# Strain along [0001] under uniaxial stress as a means to set the mean nearest-neighbour distance of B6O (R-3m)

At which strain along [0001] under uniaxial stress does the mean nearest-neighbour distance of B6O (R-3m) come to 1.5622 Å, within 0.0009 Å? This is answered with PBEsol in VASP 6.6.1. Runs are available only at -4.5, -3, -1.5 and 0 %.

A first run is made at -4.5 %. The result is 1.5573 Å. The next run uses -1.5 % and gives 1.5685 Å. This choice follows from the last result, which was too low, and from the fact that stretching a crystal usually moves its atoms apart.

A linear estimate from the last two runs puts the target near -3.2 %. The closest available setting is -3 %, which gives 1.5627 Å. That is within the tolerance, so no further run is needed.

Every run described so far appears in the table below, in the order in which it was done.

```
strain (%)  mean nearest-neighbour distance (Å)
-4.5                                     1.5573
-1.5                                     1.5685
-3                                       1.5627
```